### Finding the biaxial strain in the (001) plane for a target volume per atom in Hf3Co2Si3 (Cmcm)

This search concerns Hf3Co2Si3 (Cmcm) and its volume per atom. The target is 14.72 Å³, with a tolerance of 0.03 Å³. The setting to vary is the biaxial strain in the (001) plane, and the runs use PET-MAD-S 1.6 in UPET 0.3.1. Runs can be carried out at -1, 0, +1 and +2 % and at no other settings.

At +2 %, the first run gives 15.37 Å³. The current value is too high. From physics, stretching a crystal usually gives it more volume. The search therefore moves to +1 %. This run gives 15.15 Å³. A straight line through the two latest runs suggests about -1.0 %. The run is made at -1 %, the closest available setting. It gives 14.72 Å³. The result falls inside the tolerance. The search is complete.